At which strain along [100] under uniaxial stress does the density of ZnGeN2 (P2_1/c) reach 5.74 g/cm³, give or take 0.01 g/cm³? Calculations with PET-MAD-S 1.6 in UPET can answer that. Only -1, 0, +1 and +2 % are available as settings for the runs.

A first calculation at 0 % yields 5.77 g/cm³.

Physics gives a clear hint here, since stretching a crystal usually lowers its density. As the value so far is too high, the next step is +1 %, which yields 5.74 g/cm³.

That is within the tolerance, so the search ends here after two runs.